At which biaxial strain in the (001) plane does the density of GaNi2Cu2Ag3 (Pmmm) reach 9.39 g/cm³, within 0.01 g/cm³? You answer this with PBE calculations in Quantum ESPRESSO 7.5. Only the settings -3, -2, -1 and 0 % are available for runs.

The first run, at -2 %, gives 9.46 g/cm³.

The current value is too high. From physics we know that stretching a crystal usually lowers its density, so -1 % is the sensible next choice. It yields 9.39 g/cm³. This lies within the tolerance, so the search stops.